Pressure and the lattice parameter a of Si3Ge (C2/m)

The pressure is sought at which the lattice parameter a of Si3Ge (C2/m) comes to 12.86 Å, within 0.01 Å. The lattice parameter a is calculated with r2SCAN in GPAW. Only the settings 0, 1, 2, 3 and 4 GPa are available for calculation.

The first run is at 3 GPa and gives 12.77 Å. It is known that pressure usually shortens the lattice parameters. With the value too low, the search moves to 1 GPa, which gives 12.86 Å. The target is 12.86 Å, and this result is within the tolerance. Total: two runs.